**On the pressure at which NdZn2Si2 (I4/mmm) attains a set mean nearest-neighbour distance**

The pressure is to be found at which NdZn2Si2 (I4/mmm) has a mean nearest-neighbour distance of 2.56 Å, within 0.01 Å. Calculations are done with PBEsol in VASP. Runs can be performed at the following settings only: 0, 2, 4 and 8 GPa.

The search begins at 2 GPa, which gives 2.54 Å.

So far the result is too low. It is known that pressure usually brings the atoms closer together. The next setting was therefore 0 GPa, which gave 2.56 Å. This result lies within the tolerance, so no further runs are needed. Total: two runs.